The target is a volume per atom of 8.981 Å³ for Li3FeN2 (Ibam), with an accepted deviation of 0.020 Å³. The required strain along [010] under uniaxial stress is found from a series of PET-OMat-S calculations in UPET. No setting other than -2.4, -1.2, 0, +1.2 and +2.4 % can be used in a run.

The search is started at +1.2 %, where 9.144 Å³ is found. Because stretching a crystal usually gives it more volume and the current value is too high, 0 % is chosen for the next run. It yields 9.058 Å³. The last two runs are joined by a straight line, which meets the target at roughly -1.1 %. A run at -1.2 %, the nearest available setting, yields 8.972 Å³. This result is accepted as within the tolerance, and the search is concluded.

The runs described in this section are collected below in the sequence in which they were made.

```json
[
  {"strain (%)": 1.2, "volume per atom (Å³)": 9.144},
  {"strain (%)": 0, "volume per atom (Å³)": 9.058},
  {"strain (%)": -1.2, "volume per atom (Å³)": 8.972}
]
```